To find the biaxial strain in the (0001) plane that gives ScVAs2 (R-3m) an in-plane stress of 1.36 GPa (within 0.20 GPa), we ran a series of PBEsol calculations in VASP 6.6.1. Keep in mind that the calculations are available at -1.6, -0.8, +0.8 and +1.6 % and at no other settings.

A first calculation at -0.8 % returns -1.25 GPa.

At this point the result is too low. It is known that more stretching needs more tensile stress. Following that, the next run uses +0.8 %, and the value there is 1.25 GPa. That meets the target within the tolerance, which ends the search after two runs.